# Identification of a crystal with the required mean nearest-neighbour distance among crystals that contain indium

From 11 crystals that contain indium, a crystal with a mean nearest-neighbour distance of 2.54 Å, within 0.02 Å, is to be found. Candidates are calculated singly with MACE-MPA-0 in MACE.

Known values of the mean atomic mass for all candidates are as follows.

| candidate | mean atomic mass (u) |
|---|---|
| InCu2Sb (Pmma) | 90.9 |
| InCdCuO3 (P3m1) | 56.5 |
| InCuGe2O6 (R3) | 42.0 |
| AlGaIn2P4 (P-42m) | 56.3 |
| Y2Sc2AlInN6 (P2/m) | 41.1 |
| Sc5InN6 (P2/m) | 35.3 |
| Y3Al4InO12 (R3) | 34.1 |
| GaInCo2Cu2 (P-6m2) | 71.6 |
| ZnGa2In2CdO8 (Pm) | 48.2 |
| Al2In5Sb7 (R3m) | 105.7 |
| GaInS2 (R3m) | 62.2 |

For crystals that contain indium, earlier calculations indicate that the mean nearest-neighbour distance is mostly larger where the mean atomic mass is higher. Candidates are selected with this in mind.

A mean nearest-neighbour distance of 2.01 Å is obtained for Y3Al4InO12, the first candidate. Too low. A higher mean atomic mass is chosen next, that of GaInCo2Cu2 (71.6 u), which yields 2.44 Å. This is too low, so a crystal with a higher mean atomic mass is taken next: InCu2Sb, with 90.9 u. It gives 2.62 Å. For the target of 2.54 Å, the search was concluded without a result. It is inferred from the computed values and the search rule that a mean atomic mass between 71.6 u and 90.9 u would be needed. No untried candidate is found in that window. The closest computed value, 2.62 Å, belongs to InCu2Sb.